### The volume per atom of ZnHgSeS (R3m) as a function of strain along [0001] under uniaxial stress

Using PBEsol in VASP 6.6.1, we search for the strain along [0001] under uniaxial stress that gives ZnHgSeS (R3m) a volume per atom of 24.057 Å³, within 0.010 Å³. The settings available for the runs were -1, 0, +1 and +2 %, and no others.

At 0 %, the first calculation gives 23.876 Å³. The value so far is too low. Since stretching a crystal usually gives it more volume, the next setting should lie on the side that corrects this, so we try +2 %, which gives 24.061 Å³. With this result inside the tolerance, we can stop the search.